### The strain along [1-100] under uniaxial stress at which WSeS (P-3m1) attains a specified transverse strain

At which strain along [1-100] under uniaxial stress does the transverse strain of WSeS (P-3m1) reach -0.22 %, within 0.04 %? This is determined here through PET-MAD-S 1.6+D3(BJ) calculations in UPET. Calculations are available only at the following settings: -2.4, -1.2, +1.2 and +2.4 %.

The search begins at +2.4 %, which gives -0.37 %. At this stage the result is too low. It is known that a crystal that is stretched in one direction usually shrinks across it. The search therefore moves to -1.2 %, where the value is 0.22 %. On a linear estimate from the last two runs, about +1.5 % is required. The run at +1.2 %, closest to this, gives -0.20 %. With this result inside the tolerance, the search stops.